Search across films that contain nitrogen for a given ionisation energy

Target: an ionisation energy of 4.24 eV, within 0.08 eV, among 11 films that contain nitrogen. Candidates are calculated sequentially with PBEsol in SIESTA. Before these calculations, all structures had been relaxed with PBE. For reference, the table below lists the band gap of every candidate, taken from earlier calculations.

| candidate | crystal structure | film | band gap (eV) |
|---|---|---|---|
| ScInN2(010) | C2/m | 6.5 Å | 0.38 |
| MgZrN2(11-20) | R-3m | 8.0 Å | 0.73 |
| ScAlN2(10-10) | R-3m | 3.5 Å | 1.56 |
| Sc3In2N5(110) | I4/mmm | 9.2 Å | 0.64 |
| La4Se3N2(100) | Pnnm | 14.4 Å | 0.70 |
| InBPN(11-20) | R3m | 6.8 Å | 0.57 |
| BN(11-20) | wurtzite | 3.8 Å | 2.09 |
| Al2Ga3SbN6(100) | – | 10 Å, Sb at the surface | 2.20 |
| Lu2Sc4Al3N9(10-10) | – | 8 Å, Lu at the surface | 0.52 |
| SrMg2N2(11-20) | P-3m1 | 3.6 Å | 0.70 |
| AlIn2As2N(100) | Imm2 | 3.8 Å | 0.74 |

Earlier results for films that contain nitrogen show that those with a larger band gap mostly have a higher ionisation energy, and this guides the choice of the next candidate.

1. We begin with AlIn2As2N(100), which gives 4.92 eV.
2. The result lies above the target. We therefore move to a smaller band gap and try ScInN2(010) (0.38 eV), which gives 4.20 eV.

The result for ScInN2(010), 4.20 eV, lies close enough to 4.24 eV, and the search ends after two runs.